Here we have 10 crystals that contain sodium, and we want the one whose minimum direct gap is 2.917 eV, within 0.100 eV. We'll compute minimum direct gap candidate by candidate with r2SCAN in VASP 6.6.1. The geometries come from an earlier relaxation with PBE.

The table below gives the mean atomic mass for all candidates, known in advance.

```
candidate          mean atomic mass (u)
Na5Br4Cl (I4/mmm)                  47.0
KNa2SbI6 (P4/m)                    96.8
KNaNb2O6 (R3m)                     34.4
Na2TaNbO6 (P4/m)                   41.6
Na2SrSnO4 (P-6m2)                  39.5
NaLaHf2S6 (Amm2)                   71.1
Na2ZrWCl6 (P-3m1)                  53.4
NaLiTa2O6 (Cmmm)                   48.8
Na3NbO8 (I-42m)                    24.2
Na2LaLuS4 (C2/m)                   61.0
```

Looking at earlier results for crystals that contain sodium, we see that a higher mean atomic mass usually comes with a smaller minimum direct gap. That tells us where to look.

Our first calculation is for Na2ZrWCl6, and it gives 0.523 eV. This is too low. A crystal with a lower mean atomic mass is next. This is Na3NbO8, with a mean atomic mass of 24.2 u. It gives 3.267 eV. The linear estimate from the last two results says mean atomic mass should be about 27.9 u. We take KNaNb2O6, with 34.4 u, the closest left, and get 2.947 eV. This crystal fits, and the search ends after three runs.